Which of 14 crystals of space group Cm has a minimum direct gap of 1.65 eV, within 0.20 eV? We calculate the minimum direct gap with r2SCAN in VASP 6.6.1, one candidate at a time. Before these calculations, we relax the crystal structures with PBE. The table lists the mean atomic mass of each candidate, which we already know.

| candidate | mean atomic mass (u) |
|---|---|
| Sc2SiGeO7 | 27.51 |
| AlGa5P6 | 46.79 |
| Ga3In3As2P4 | 68.95 |
| GePb4Te2Se3 | 139.35 |
| Ti3GeO8 | 28.69 |
| CsLiH4SO5 | 21.33 |
| ZrHf2SiO8 | 50.36 |
| SnPb2SeS2 | 112.70 |
| ScInS3 | 51.19 |
| Sc2TiSiO7 | 25.26 |
| Mg2Cd3Te4Se | 97.52 |
| GaIn3P4 | 67.26 |
| CsAgH4SO5 | 29.74 |
| MgGeO3 | 28.99 |

Earlier results on crystals of space group Cm point to a trend: where the mean atomic mass is higher, the minimum direct gap is mostly smaller. This trend guides the choice. For SnPb2SeS2, our first candidate, the minimum direct gap is 0.57 eV. Too low. A lower mean atomic mass should help, so we try Mg2Cd3Te4Se (97.52 u) and get 1.61 eV. That value matches the target, 1.65 eV, and the search ends after two runs.